Target: a Fermi velocity of 7.016 ×10⁵ m/s (tolerance 0.200 ×10⁵ m/s) for Rb (bcc), adjusted through the pressure. Method: PBE+SOC, Elk 10.4.9. Prior to these calculations, the crystal structures were relaxed with PBEsol. Calculations are available only at 0, 1.5, 3, 4.5 and 6 GPa.

The first run, at 0 GPa, gives 7.336 ×10⁵ m/s.

A value that is too high at the very end of the range leaves only the settings on one side to be tried, and the search accordingly moved to 1.5 GPa, where the result was 6.579 ×10⁵ m/s.

The search ends without a setting within the tolerance. The target of 7.016 ×10⁵ m/s falls between the results at 0 GPa and 1.5 GPa, which are neighbours. Of these, 0 GPa comes closest with 7.336 ×10⁵ m/s. A linear estimate puts the target at about 0.6 GPa.